# Finding a crystal with a set volume per atom among crystals that contain hafnium

Which of these 9 crystals that contain hafnium has a volume per atom of 11.041 Å³, to within 0.200 Å³? We work through them one at a time with OFR2 in VASP.

For every candidate we already know the mean atomic mass. It is listed below.

| candidate | structure | mean atomic mass (u) |
|---|---|---|
| Hf2Al3Ir | R-3m | 105 |
| Hf2SiGeO8 | I-4m2 | 49 |
| Hf2TiN | Cmmm | 105 |
| HfWSi | Ima2 | 130 |
| Hf2Al3Ni | R-3m | 83 |
| HfZn2SiO6 | R3 | 43 |
| KSrHf2O6 | P4/mmm | 58 |
| ZrHfCN | R3m | 74 |
| ZrHf2TiN2 | Amm2 | 87 |

Among crystals that contain hafnium, a higher mean atomic mass mostly goes with a larger volume per atom, according to earlier results. This tells us where to look first.

1. For Hf2Al3Ni, the first candidate, the volume per atom is 15.858 Å³.
2. Too high. The next candidate is HfZn2SiO6, with a lower mean atomic mass of 43 u, and it gives 9.919 Å³.
3. The linear estimate says a mean atomic mass of about 51 u. We pick Hf2SiGeO8, whose mean atomic mass of 49 u is the closest available, and obtain 11.093 Å³.

The result lies within the tolerance, so this crystal is the one we wanted.